The goal was to find, among 11 crystals that contain tantalum, a crystal with an entropy at 298 K of 32.34 J/(K·mol of atoms), give or take 0.70 J/(K·mol of atoms). Candidates were calculated one by one with PET-OMAD-S in UPET.

Previous calculations supplied the starting point, namely the mean nearest-neighbour distance of each candidate, listed here.

```
candidate  structure  mean nearest-neighbour distance (Å)
Ta2C       CdI2 type                                 2.18
TaRh          P4/mmm                                 2.77
TaP           I4_1md                                 2.51
ZrTaN2         P-3m1                                 2.23
TaNbIr6        Fm-3m                                 2.75
TaSiGe        P4/nmm                                 2.60
TaW            Fd-3m                                 2.78
TiTa3C4       P4/mmm                                 2.17
TiTaRuW        F-43m                                 2.71
TaRh2Ir       P4/mmm                                 2.73
Ta2NbN3        P-6m2                                 2.21
```

For crystals that contain tantalum, earlier results suggested that a larger mean nearest-neighbour distance usually meant a higher entropy at 298 K, so the search followed that lead.

The calculation for TaRh, the first candidate, gave 37.05 J/(K·mol of atoms). With the result too high, the next pick was TaSiGe, whose mean nearest-neighbour distance was smaller at 2.60 Å. It gave 28.33 J/(K·mol of atoms). Joining the last two results with a straight line suggested a mean nearest-neighbour distance near 2.68 Å. TiTaRuW, at 2.71 Å, was the nearest remaining choice and gave 31.93 J/(K·mol of atoms). This crystal met the target, and the search ended there.